Calculations with rev-vdW-DF2 in VASP are used to answer one question: at which strain along [11-20] under uniaxial stress does WMoTe2Se2 (P3m1) reach a volume per atom of 22.905 Å³, within 0.020 Å³? The choice is restricted. Runs are possible at -1.5, -0.75, 0, +0.75 and +1.5 %, and not at values in between.

At -1.5 %, the starting point, the value comes out as 22.698 Å³. Here the result is too low. Since stretching a crystal usually gives it more volume, we can tell where to look rather than guess. The next run uses 0 %, and it yields 22.915 Å³. The result lies within the tolerance, so no further runs are needed.